Using GPAW with r2SCAN+D3(BJ), we calculate the minimum direct gap of 13 crystals of space group Imm2 one at a time, until one reaches 1.1 eV within 0.1 eV. Before these calculations, the structures were relaxed with a different method, r2SCAN. The table below lists the mean atomic mass of each candidate, which is already known.

```
candidate	mean atomic mass (u)
Ga2SeS2	57
Ga2Te3	104
Ga2S3	47
Cd2HgTe2S	119
AlGa2As2P	58
Al2InSbAs2	73
Al2SeS2	39
Al5As3P2	42
Mg2Zn3O5	32
Ga2Se3	75
In5As3P2	86
In2SeS2	75
Ga5As3P2	64
```

Earlier results for crystals of space group Imm2 show that those with a higher mean atomic mass mostly have a smaller minimum direct gap. We use this to guide the choice of candidates.

The first candidate is Cd2HgTe2S, and its minimum direct gap comes out as 0.5 eV.

The result is below the target. We therefore choose a candidate with a lower mean atomic mass, namely In5As3P2 at 86 u, and obtain 0.4 eV.

Against our rule of thumb, In5As3P2 takes us away from the target. Other factors besides the mean atomic mass must matter, and we proceed with the search. Since the value is too low, the next candidate should have a lower mean atomic mass. We take Ga2SeS2, with 57 u, which gives 1.3 eV.

From a linear estimate based on the last two runs, the target should lie at a mean atomic mass near 63 u. The closest candidate left is Ga5As3P2, with 64 u. Its result is 1.5 eV.

This result for Ga5As3P2 lies further from the target, which the rule of thumb did not predict. So the mean atomic mass is only part of the picture, and we carry on. We are above the target, and a crystal with a higher mean atomic mass comes next: Ga2Se3, at 75 u. Its result is 1.2 eV.

That matches the target of 1.1 eV, so this is the crystal we wanted, and the search is complete after five runs.